## Screening of crystals that contain arsenic for a target Young's modulus

Among 10 crystals that contain arsenic, one with a Young's modulus of 29.57 GPa, within 3.00 GPa, is sought. The Young's modulus is calculated for one candidate at a time at the PET-MAD-S 1.6+D3(BJ) level with UPET 0.3.1. Below, the candidates are given with the formation energy known from earlier calculations.

| candidate | structure | formation energy (eV/atom) |
|---|---|---|
| AlGa2As3 | P3m1 | -0.49 |
| AlGa3Bi2As2 | Cm | -0.19 |
| Al7InAs2P6 | C2 | -0.64 |
| Ga3In2As5 | C2 | -0.40 |
| LiAsH6 | R-3 | 0.31 |
| Ga4SbAs3 | Amm2 | -0.36 |
| Ga3In3Sb2As2P2 | Pmn2_1 | -0.30 |
| BiAs3Te5Se | Cm | -0.06 |
| In3SbAsP | P3m1 | -0.27 |
| AlIn3SbAsP2 | Pmm2 | -0.35 |

Among crystals that contain arsenic, a lower Young's modulus has mostly been found together with a higher formation energy in earlier work. The selection is guided accordingly.

The first candidate, Al7InAs2P6, yields a Young's modulus of 108.13 GPa.

The result lies above the target, and the next candidate is therefore LiAsH6, whose formation energy is higher at 0.31 eV/atom. A value of 27.94 GPa is obtained.

This crystal is therefore the one sought, and the search was ended after two runs.